**Screening crystals of space group I-4m2 that contain selenium for a target formation energy**

We search 9 crystals of space group I-4m2 that contain selenium for a formation energy of −0.195 eV/atom, within 0.020 eV/atom, with one PBE calculation in the unnamed plane-wave code per candidate.

Values of mean nearest-neighbour distance for all candidates, taken from earlier calculations, are as follows.

```
candidate  mean nearest-neighbour distance (Å)
Zn5TeSe4                                 2.510
Cd5TeSe4                                 2.707
Mg2ZnSe2S                                2.487
GaInGeSe4                                2.646
Hg5TeSe4                                 2.734
RbHg2AsSe                                2.821
GaGeBiSe4                                2.739
RbMg2AsSe                                2.699
BeCd2Se2S                                2.432
```

Among crystals of space group I-4m2 that contain selenium, a larger mean nearest-neighbour distance has mostly gone with a higher formation energy in earlier results. The choice is guided by this.

For the first candidate, Mg2ZnSe2S, the formation energy is −1.120 eV/atom. A larger mean nearest-neighbour distance should raise the result, so GaGeBiSe4 (2.739 Å) is calculated next, giving −0.197 eV/atom. This result is within tolerance of the target, so this is the crystal sought.